Which of 10 crystals of two elements has a transverse speed of sound of 1.61 km/s, within 0.05 km/s? Calculations in UPET 0.3.1 with PET-OMAD-S answer this, one candidate after another. The mean atomic mass of all candidates is already available. It is listed below.

```
candidate	mean atomic mass (u)
Ba2Hg (I4/mmm)	158.42
NbMo3 (R-3m)	95.19
Mg3Bi2 (P-3m1)	98.17
NiAs (NiAs type)	66.81
BaS3 (P-42_1m)	58.38
NbMo (R-3m)	94.43
CsF (rock salt)	75.95
ScSe (rock salt)	61.96
HfCu (CsCl type)	121.02
OsS2 (Pnnm)	84.78
```

Among crystals of two elements, a higher mean atomic mass mostly goes with a lower transverse speed of sound. Earlier results show this. We use it to choose the next candidate. First, OsS2 is calculated. Its transverse speed of sound is 3.55 km/s. Since the result is too high, the next candidate has a higher mean atomic mass. It is Ba2Hg, whose mean atomic mass is 158.42 u. The calculation gives 1.42 km/s. This result is too low. A crystal with a lower mean atomic mass is tried next. That is HfCu, with a mean atomic mass of 121.02 u. It gives 1.61 km/s. This value is close enough to 1.61 km/s. The search is complete after three runs.